The search looked for a transverse speed of sound of 1.63 km/s, within 0.10 km/s, among 13 crystals of space group Pmn2_1. Each candidate was calculated in turn in UPET at the PET-OMAD-S level. For all candidates, the mean atomic mass was known beforehand:

| candidate | mean atomic mass (u) |
|---|---|
| GaHO2 | 25.7 |
| InCuAg2 | 98.5 |
| Ge7Sn | 78.4 |
| InPt2As | 145.0 |
| TiPtSi2 | 74.8 |
| GeSn2C | 80.5 |
| Ge7C | 65.1 |
| AlHO2 | 15.0 |
| InHO2 | 37.0 |
| SiGe7 | 67.1 |
| InPd2Ge | 100.1 |
| Al2PN | 24.7 |
| GaInS2 | 62.2 |

For crystals of space group Pmn2_1, earlier results indicated that the transverse speed of sound was mostly lower where the mean atomic mass was higher. This rule guided the search.

The search began with Ge7Sn, which gave 2.50 km/s.

The value lay above the target, so InPd2Ge, with a higher mean atomic mass (100.1 u), followed. It gave 1.96 km/s.

A candidate with a higher mean atomic mass was needed because the result was too high. InPt2As, with 145.0 u, gave 1.62 km/s.

This was the crystal sought, and the search ended after three runs.